For LaYAu2Bi4 (P4mm), the strain along [100] under uniaxial stress that brings the volume per atom to 26.15 Å³ within 0.01 Å³ was sought through calculations with PBEsol in VASP 6.6.1. Results can be obtained at -2, -1, 0, +1 and +2 %, and at no other settings.

A first run was made at 0 % and gave 26.09 Å³. Because stretching a crystal usually gives it more volume, a value that is too low indicates on which side the next setting should lie. Accordingly, +1 % was tried, with a result of 26.16 Å³. The target of 26.15 Å³ was thus met within the tolerance, and no further runs were made.